Maximum zone-centre phonon frequency without LO shift of Ti3AlN (Pm-3m) as a function of pressure

The task is to find the pressure at which the maximum zone-centre phonon frequency without LO shift of Ti3AlN (Pm-3m) reaches 658 cm⁻¹, within 2 cm⁻¹. PBEsol calculations in VASP provide the answer. The available runs cover 0, 1.5, 3 and 6 GPa and no settings in between.

Starting at 0 GPa, the result is 649 cm⁻¹. The first run takes the outermost setting and undershoots the target. With settings available on one side only, 1.5 GPa comes next and produces 659 cm⁻¹.

That meets the target of 658 cm⁻¹ within the tolerance, and the search stops. Interpolation places exactly 658 cm⁻¹ at about 1.35 GPa.